Target for In2CoCu (P-6m2): mean nearest-neighbour distance of 2.6195 Å, tolerance 0.0030 Å. The setting varied is pressure. Calculations use PBEsol in VASP. Runs are possible only at 0, 3, 6, 9 and 12 GPa.

At 3 GPa the result is 2.6444 Å. Current result: too high. Because pressure usually brings the atoms closer together, 9 GPa is the setting to try next. The run gives 2.6113 Å. Target bracketed by 3 GPa and 9 GPa. At 6 GPa, in between, the result is 2.6265 Å. No setting meets the target. 6 GPa and 9 GPa are neighbours, and 2.6195 Å lies between their results, but neither result is within tolerance. The closest is 6 GPa at 2.6265 Å. A straight line between the two results reaches 2.6195 Å at about 7.4 GPa.